## Al3In2N5 (R3m): the biaxial strain in the (0001) plane required for a specified volume per atom

The question addressed here was at which biaxial strain in the (0001) plane the volume per atom of Al3In2N5 (R3m) would equal 12.496 Å³ to within 0.030 Å³. It was answered with PET-MAD-S 1.6+D3(BJ) calculations in UPET 0.3.1. The grid of settings comprised -1, 0, +1 and +2 % only.

A first calculation was made at 0 % and gave 12.285 Å³. The result was too low. It is known that stretching a crystal usually gives it more volume. The search therefore moved to +1 %, and this run gave 12.482 Å³. The value was within the tolerance, and the search was complete after two runs.